**Determination of the thickness of a hydrogen-capped film with (10-10) faces at which SnC (wurtzite) attains a specified minimum direct gap**

Which thickness of a hydrogen-capped film with (10-10) faces gives SnC (wurtzite) a minimum direct gap of 2.508 eV, to a tolerance of 0.020 eV? Runs with LDA in CP2K 2026.2 settle the question. The calculations start from structures relaxed beforehand with PBEsol. The settings open to calculation are restricted to 6.1, 9.2, 12.3 and 15.4 Å.

The search begins at 6.1 Å, which gives 2.725 eV.

At the extreme setting used first, the value was too high. This leaves only the settings on one side to be tried. The run at 9.2 Å gives 2.505 eV. That result lies within the tolerance, and the search is complete.